Among 11 crystals that contain tellurium, we seek one with an effective hole mass of 0.30 mₑ within 0.01 mₑ. The calculations use WC as implemented in GPAW, one candidate at a time. The crystal structures were relaxed beforehand with PBEsol.

Previous calculations provide the band gap for all candidates. The table below collects them.

```
candidate     structure  band gap (eV)
ZnPbTeSe           P3m1          0.432
Zn2Cd4Te3S3          C2          0.536
MgZn2Te3           P3m1          1.281
Cd4Te2SeS          Pmm2          0.382
ZnCd2Te3             C2          0.764
ZnCd2HgTe4           Cm          0.314
LiIn2AgTe4          I-4          0.792
Mg5Te4Se            I-4          2.281
Mg5HgTeSe5         P3m1          0.584
Mg3HgTe2SeS        P3m1          0.415
Mg2Cd2Te2SeS       Pmm2          1.091
```

Among crystals that contain tellurium, those with a larger band gap mostly have a larger effective hole mass, according to earlier results. The search uses this trend.

We start with Mg3HgTe2SeS, which gives 0.20 mₑ. This falls short of the target. The next candidate has a larger band gap. We choose LiIn2AgTe4, with 0.792 eV, which yields 0.23 mₑ. The result undershoots. A larger band gap should help, so we take Mg2Cd2Te2SeS (1.091 eV). It returns 0.30 mₑ. This crystal is therefore the one sought, and the search ends.